Finding the share of Ni replaced by Rh that gives YNi5 (P6/mmm) a chosen volume per atom

Which share of Ni replaced by Rh gives YNi5 (P6/mmm) a volume per atom of 13.9 Å³? The tolerance is 0.2 Å³. Runs with PBE in CP2K 2026.2 settle this. Only the settings 0, 60, 80 and 100 % are available for runs.

At 80 % the result is 16.5 Å³. The target is lower. With one run only, the way to go is unclear. The next run is at 60 %. It gives 15.8 Å³. Drawing a straight line through the last two results gives about 6 %. The closest setting available is 0 %. It yields 13.8 Å³. The tolerance is met. The search is complete after three runs.